For 8 crystals of the CdI2 type I look for a longitudinal speed of sound of 3.854 km/s, allowing 0.200 km/s. The longitudinal speed of sound is calculated in GPAW with PBEsol, one candidate after another.

For each candidate, the table gives its volume per atom from earlier calculations.

\begin{tabular}{lr}
\hline
candidate & volume per atom (Å³) \\
\hline
SrPb2 & 33.79 \\
BaPb2 & 36.47 \\
PtRu2 & 13.92 \\
Ta2C & 13.64 \\
NaGe2 & 23.32 \\
IrRu2 & 13.57 \\
RhRu2 & 13.44 \\
SrSi2 & 22.86 \\
\hline
\end{tabular}

Earlier results for crystals of the CdI2 type show that those with a larger volume per atom mostly have a lower longitudinal speed of sound, and I use this to guide the choice. A first calculation, for IrRu2, gives a longitudinal speed of sound of 6.489 km/s. Since the result lies above the target, I choose a candidate with a larger volume per atom. It is NaGe2 (23.32 Å³), and the result is 3.762 km/s. This is the crystal I was looking for.